Selecting from crystals that contain boron by effective electron mass

Which of 9 crystals that contain boron has an effective electron mass of 0.270 mₑ, within 0.008 mₑ? The effective electron mass is calculated for one candidate at a time with r2SCAN in VASP. All calculations use structures relaxed beforehand with PBEsol. Listed below is the band gap for each candidate, as found in earlier calculations.

```
candidate        band gap (eV)
Al2GaBN4 (Pm)             4.21
In3BN4 (P3m1)             0.44
AlGa2BN4 (Pm)             3.38
GaBP2 (P-4m2)             0.58
Sc2InBN4 (Cm)             1.19
InB2N3 (P3m1)             0.71
GaCu2BTe4 (I-4)           0.98
AlBN2 (P3m1)              4.74
InBN2 (P-4m2)             1.12
```

Since earlier results for crystals that contain boron show a larger effective electron mass mostly where the band gap is larger, the candidates are chosen with this in mind.

The first candidate is AlGa2BN4, with an effective electron mass of 0.307 mₑ.

The next candidate, InBN2, has a smaller band gap (1.12 eV), as the last result was too high. It gives 0.187 mₑ.

The next candidate, Sc2InBN4, has a larger band gap (1.19 eV), as the last result was too low. It gives 0.210 mₑ.

After three runs, the search ends without a match. The results and the guiding rule place the band gap of the wanted crystal between 1.19 eV and 3.38 eV, but no candidate not yet tried lies in that interval. Closest result: AlGa2BN4, with 0.307 mₑ.